Finding the biaxial strain in the (111) plane that gives InP (zinc blende) the wanted band gap

Let's find which biaxial strain in the (111) plane brings the band gap of InP (zinc blende) to 1.199 eV, within 0.008 eV. The calculations use G0W0@PBEsol in VASP 6.6.1. Just so it's clear, the relaxation of the structures was done earlier, with PBEsol. Runs exist for -1.5, -0.75, 0, +0.75 and +1.5 %. Those are the only settings we can pick from.

We start at +1.5 % and get 0.913 eV. So the opening run was at the edge of the range, and it gave too low a value. There is no room to go further out, which means every remaining candidate is on one side. We take 0 % next and get 1.164 eV.

That step went the right way, but not far enough, so we go further, to -0.75 %. It gives 1.199 eV. That is within the tolerance, so the search ends here, after three runs.

Here are all the runs described above, in the order they were made.

| strain (%) | band gap (eV) |
|---|---|
| 1.5 | 0.913 |
| 0 | 1.164 |
| -0.75 | 1.199 |